For CrTe (NiAs type), the net spin moment per atom depends on thickness of a film with (10-10) faces. Which value gives 1.936 μB, within 0.007 μB? PBEsol calculations in GPAW decide. We may pick from 3.5, 7, 10.5 and 14 Å. No other setting can be run.

We start at 10.5 Å. The result is 1.850 μB. That is too low. One run does not show which way to go. So a second run follows at 3.5 Å. It gives 1.986 μB. Results at 3.5 Å and 10.5 Å bracket the target. We try 7 Å, which lies between them, and get 1.934 μB. That is close enough to 1.936 μB. The search stops after three runs.